The aim was to find the share of P replaced by As at which Mg2PN3 (Cmc2_1) attained a distance to the site's neighbours of 1.654 Å within 0.006 Å. Calculations were performed with PET-MAD-S 1.6 in UPET 0.3.1. Only the settings 0, 8.33, 12.5 and 25 % were available for the calculations.

The first run, at 12.5 %, gave 1.781 Å. As the value lay above the target and its dependence on the setting was not yet known, a second point at 8.33 % was calculated. It gave 1.780 Å. Continuing in the same direction beyond the last setting, a run at 0 % gave 1.655 Å. With this value within the tolerance, the search ended.